# Searching crystals of space group P3 for a target formation energy

One candidate at a time, SevenNet-l3i5 calculations in SevenNet give the formation energy of 11 crystals of space group P3, with the aim of reaching −0.549 eV/atom within 0.080 eV/atom.

The mean atomic mass of each candidate is already known and is listed below.

```
candidate    mean atomic mass (u)
K3S2O                       32.90
SrAlGaGe2O8                 35.20
Mg6Te4SeS                   63.94
Cd6Te4SeS                  107.99
Hf3Ta3C2N                  124.04
Zr2SiGeO8                   34.26
Si3GeO8                     23.74
Zn6Te4SeS                   84.48
Si3CO8                      18.69
SiGeSn2O8                   38.84
Mg4Ta2O9                    40.21
```

Since earlier results for crystals of space group P3 show a higher mean atomic mass mostly going with a higher formation energy, the mean atomic mass is used to guide the choice.

Starting with Si3CO8, the calculation gives −2.261 eV/atom. With the value too low, a candidate with a higher mean atomic mass follows. Zn6Te4SeS, whose mean atomic mass is 84.48 u, gives −0.535 eV/atom. This is the crystal sought, since its result meets the target of −0.549 eV/atom.